Our aim is an in-plane stress of 2.68 GPa for ZrSnSe4 (P-3m1), within 0.30 GPa. The setting to vary is the biaxial strain in the (0001) plane, and each run is an r2SCAN+D3(BJ) calculation in VASP. Runs can be done at -2, -1, +1 and +2 %, but not at any setting in between or beyond.

We start at −1 % and get −1.45 GPa. The current result is too low. Given that more stretching needs more tensile stress, the setting +2 % is the sensible next step, and it yields 2.53 GPa. This result is close enough, so no further runs are needed.